### Searching among crystals that contain gallium for a chosen effective electron mass

Here, 12 crystals that contain gallium are candidates for an effective electron mass of 0.151 mₑ, with a tolerance of 0.010 mₑ. Their effective electron masses are calculated singly with PBE+D3(BJ), run in VASP, until one fits. Each candidate's band gap is known from earlier work of this kind and is shown in the following table.

```
candidate     structure  band gap (eV)
GaIn3Se2S2           Pm          0.540
GaInSe2          Pmn2_1          0.466
AlGa2In9Se12       P31m          0.459
GaIn3Se4         P2_1/m          0.389
AlGaTl2Se3S        P3m1          0.328
GaInP2            P-4m2          0.954
AlGa2InS6            R3          0.952
Al2Ga3B3N8         Pmm2          1.879
Ga2In4Se3S3          Cm          1.137
Ga3TeSe2             Cm          0.560
Al2Ga2Te2SeS       P3m1          0.726
NbGaO4             P2/m          2.441
```

Previous results for crystals that contain gallium reveal that the band gap and the effective electron mass tend to rise together, those with a larger band gap mostly having a larger effective electron mass. This helps to narrow the search. For Ga2In4Se3S3, the first crystal examined, the result is 0.238 mₑ. Since the value is too high, the next candidate should have a smaller band gap. Al2Ga2Te2SeS, with 0.726 eV, gives 0.162 mₑ. A linear estimate from the last two results gives a band gap of about 0.667 eV. Ga3TeSe2 is nearest among those left. Its band gap is 0.560 eV, and it gives 0.097 mₑ. After three runs, the search closes without a match. Taken together with the rule that guided it, the results point to a crystal whose band gap lies between 0.560 eV and 0.726 eV, yet none of the remaining candidates falls in that range. The nearest result was that of Al2Ga2Te2SeS, at 0.162 mₑ.